**The density of states near the Fermi level of crystals that contain zinc and a search for a target value**

There are 10 crystals that contain zinc to choose from, and the one wanted has a density of states near the Fermi level of 0.664 states/eV per atom, to within 0.030 states/eV per atom. Its density of states near the Fermi level is found by calculations with PW91 in VASP 6.6.1, done for one candidate after another. A separate method, PBE, was used to relax the crystal structures before these calculations were made.

The mean atomic mass of each candidate is already known and is listed in the table below.

\begin{tabular}{lrr}
\hline
candidate & structure & mean atomic mass (u) \\
\hline
V3Zn3Ga2N2 & P-4m2 & 51.6 \\
MgZnFeNi & Pmm2 & 51.1 \\
Zn2AlCu3 & P4/mmm & 58.1 \\
Zn2TeSe & R-3m & 84.3 \\
ZnCdFeNi & Pmm2 & 73.1 \\
ZnGeO2 & P4/nmm & 42.5 \\
ZnFeNiAu & Pmm2 & 94.2 \\
ZnFeNiAg & Pmm2 & 71.9 \\
ZnPd3 & P6\_3/mmc & 96.2 \\
Zn3TeO2 & Imm2 & 59.3 \\
\hline
\end{tabular}

Previous results for crystals that contain zinc indicate that the density of states near the Fermi level is mostly higher where the mean atomic mass is higher. This relation guided the search.

Starting with V3Zn3Ga2N2, the density of states near the Fermi level comes out as 0.716 states/eV per atom.

Since the result is above the target, a crystal with a lower mean atomic mass is chosen next. This is MgZnFeNi, whose mean atomic mass is 51.1 u, and it gives 0.637 states/eV per atom.

This matches the target of 0.664 states/eV per atom within the tolerance, so the search among the crystals ends here.